Using GPAW with PW91, I determine which of 9 crystals that contain tellurium has a minimum direct gap of 1.161 eV, to within 0.080 eV, by calculating one candidate after another. The crystal structures were relaxed beforehand with r2SCAN.

Known beforehand is the mean atomic mass of each candidate, as listed here:

| candidate | structure | mean atomic mass (u) |
|---|---|---|
| Cd2PbTe2Se | Imm2 | 128 |
| Hg2PbTe2Se | Imm2 | 157 |
| Pb2TeO5 | C2/m | 78 |
| HfTeH2O6 | R-3 | 40 |
| GeSn2Te2Se | P3m1 | 107 |
| Mg2PbTe2Se | Imm2 | 98 |
| ZnBeHgTe3 | Cm | 110 |
| TiTeH2O6 | R-3 | 27 |
| Zn2PbTe2Se | Imm2 | 112 |

I guide the choice by a trend seen in earlier results for crystals that contain tellurium: those with a higher mean atomic mass mostly have a smaller minimum direct gap.

I start with HfTeH2O6. Its minimum direct gap comes out as 2.873 eV.

The last value is too high. I continue with Zn2PbTe2Se, whose mean atomic mass of 112 u is higher, and get 1.138 eV.

The result is close enough to 1.161 eV, so this crystal is my answer.